This search determines which of 16 crystals of space group I4mm reaches a longitudinal speed of sound of 4.029 km/s within 0.200 km/s. The longitudinal speed of sound is obtained with SevenNet-0 in SevenNet 0.13.0, for one candidate per run. Values of volume per atom for all candidates are available from earlier calculations and are given in the table.

```
candidate      volume per atom (Å³)
BaSrIrO4                     15.115
HfPtBi                       23.101
Th4SeS3O4                    18.361
YScInN3                      13.247
NiCuRh                       12.434
ZrTiCrN3                     10.439
BaIn2AuGe                    27.038
Sr3ZrRuO7                    14.640
Ti4V4Mn4Fe3Co                12.316
CoNiRuSi6                    13.837
CaLaAlO4                     12.316
Co2Ni2RuSi10                 13.523
BaFe2AsP                     19.078
BaAuSi2Ge                    22.008
La4BiSb                      33.653
TiTaMo                       16.749
```

Earlier results for crystals of space group I4mm show that those with a larger volume per atom mostly have a lower longitudinal speed of sound. This guides the choice of candidates.

Candidate 1: CoNiRuSi6. Calculated longitudinal speed of sound: 5.790 km/s. To lower the result, BaAuSi2Ge is chosen, whose volume per atom is larger (22.008 Å³). Its value is 3.335 km/s. Assuming a linear relation between the last two points gives 19.698 Å³. The remaining candidate closest to this in volume per atom is BaFe2AsP (19.078 Å³). Its value is 4.169 km/s. This is the crystal that was looked for. No further candidates are examined.